Nb2VRe (P2/m): matching a target volume per atom by varying the strain along [010] under uniaxial stress

The question was at which strain along [010] under uniaxial stress the volume per atom of Nb2VRe (P2/m) reached 15.552 Å³, within 0.007 Å³. We answered it with PBEsol calculations in the unnamed plane-wave code. The answer had to come from runs at -1, 0, +1 and +2 %. Those were the only settings allowed.

At 0 %, the first run gave 15.505 Å³. So far the result was too low. It is known that stretching a crystal usually gives it more volume. That pointed to +1 % as the next setting. The run gave 15.550 Å³. This was within the tolerance. The search stopped.